**Search over share of As replaced by Bi for a target gap between filled and empty levels of AlAs (zinc blende)**

Calculations with HSE06, performed in VASP 6.6.1, were used to establish at which share of As replaced by Bi the gap between filled and empty levels of AlAs (zinc blende) came to 1.89 eV within a tolerance of 0.04 eV. No settings other than 0, 3.7, 6.25 and 12.5 % could be used for the runs.

A first calculation was carried out at 6.25 % and gave 1.79 eV.

Being too low, the result called for a second run, since one run alone did not indicate the direction. At 12.5 %, the value was 1.36 eV.

The last two results, joined by a straight line, pointed to roughly 4.8 %. Since 3.7 % was the nearest available setting, the run was made there, giving 2.01 eV.

The search therefore found no suitable setting. Of the two neighbouring settings 3.7 % and 6.25 %, whose results lay on either side of the target of 1.89 eV, 6.25 % was closer, with 1.79 eV. Linear interpolation gave an estimate of about 5.1 %.

The following table records every run in the sequence in which it was carried out.

| share replaced (%) | gap between filled and empty levels (eV) |
|---|---|
| 6.25 | 1.79 |
| 12.5 | 1.36 |
| 3.7 | 2.01 |